To answer at which biaxial strain in the (001) plane the mean nearest-neighbour distance of SiGeSn2O8 (P2/m) reaches 1.878 Å within 0.001 Å, runs with PBEsol in the unnamed code are carried out. Within this work, runs are possible at -3, -2, -1 and 0 % and at no other settings.

At 0 %, the first run yields 1.882 Å. It is known that stretching a crystal usually moves its atoms apart. With the present value too high, the next run therefore uses -1 %, which yields 1.878 Å. The tolerance is satisfied at this point, which concludes the search.